### Matching a wanted longitudinal speed of sound with one of the crystals of space group I-4

Suppose we need a longitudinal speed of sound of 3.4 km/s, within 0.1 km/s, and have 14 crystals of space group I-4 to choose from. Using PET-OMat-S in UPET 0.3.1, we calculate the longitudinal speed of sound of one candidate after another. This table lists the known mean atomic mass of each candidate.

<table>
<tr><th>candidate</th><th>mean atomic mass (u)</th></tr>
<tr><td>Al4SbAsP2</td><td>46</td></tr>
<tr><td>Si4PbC5</td><td>38</td></tr>
<tr><td>Ba2WMoO8</td><td>57</td></tr>
<tr><td>LiAl2AgTe4</td><td>85</td></tr>
<tr><td>ZnCdNi4O8</td><td>39</td></tr>
<tr><td>Ga2HgTe4</td><td>121</td></tr>
<tr><td>LiPbBO4</td><td>41</td></tr>
<tr><td>Na2AlGaS4</td><td>34</td></tr>
<tr><td>Li2BeSnS4</td><td>34</td></tr>
<tr><td>HfZnCu2S4</td><td>62</td></tr>
<tr><td>ZnAg2SiTe4</td><td>102</td></tr>
<tr><td>Ga2HgS4</td><td>67</td></tr>
<tr><td>VZnCu2S4</td><td>46</td></tr>
<tr><td>Ga2HgSe4</td><td>94</td></tr>
</table>

Earlier results show a rule for crystals of space group I-4: if the mean atomic mass is higher, the longitudinal speed of sound is mostly lower. The choice follows this rule. Starting with Ga2HgSe4, we get a longitudinal speed of sound of 3.1 km/s. Since the value is too low, the next candidate has a lower mean atomic mass: LiAl2AgTe4 with 85 u, giving 3.4 km/s. So this is the crystal we wanted, found after two runs.